This search runs through 12 crystals with the rock-salt structure one by one. It stops at a lattice parameter a of 6.105 Å, within 0.100 Å. All calculations use r2SCAN in the unnamed plane-wave code.

Below, each candidate appears with its known mean atomic mass.

```
candidate	mean atomic mass (u)
RbCl	60.46
YSe	83.94
BaTe	132.47
YbO	94.52
SrSe	83.30
SnSb	120.23
VC	31.48
TiAs	61.39
SrO	51.81
TlI	165.64
ZnO	40.69
SrS	59.84
```

Earlier results cover crystals with the rock-salt structure. In these, the lattice parameter a is mostly larger where the mean atomic mass is higher. The search uses this as a guide. YSe is calculated first. It gives 5.760 Å. The result is too low. Next is YbO, with a higher mean atomic mass (94.52 u). It gives 4.770 Å. Against expectation, YbO moved the result away from the target. The mean atomic mass does not explain everything. With the value too low, the next choice is BaTe, whose mean atomic mass of 132.47 u is higher. The calculation gives 7.063 Å. Fitting a straight line to the last two points gives a mean atomic mass of about 116.61 u. SnSb, at 120.23 u, is the nearest match left. It yields 6.137 Å. The result matches 6.105 Å. This crystal is the answer.